Aim: a crystal among 9 crystals with the half-Heusler structure with an effective electron mass of 0.31 mₑ, within 0.02 mₑ. Method: PBEsol in Elk, one candidate at a time. I took the crystal structures from a previous relaxation with r2SCAN.

Earlier calculations give the following minimum direct gap for the candidates.

| candidate | minimum direct gap (eV) |
|---|---|
| TiIrSb | 1.704 |
| TaRuAs | 0.879 |
| ScPdP | 1.030 |
| ZrSO | 1.501 |
| NbRuBi | 1.471 |
| HfIrSb | 0.915 |
| TiCoSb | 1.765 |
| ZrIrSb | 1.615 |
| TiIrAs | 0.739 |

I guide the choice by a trend seen in earlier results for crystals with the half-Heusler structure: those with a larger minimum direct gap mostly have a larger effective electron mass. My first calculation is for TiIrSb. It gives 0.64 mₑ. The last value is too high. I continue with NbRuBi, whose minimum direct gap of 1.471 eV is smaller, and get 0.30 mₑ. This is the crystal sought. The search is complete.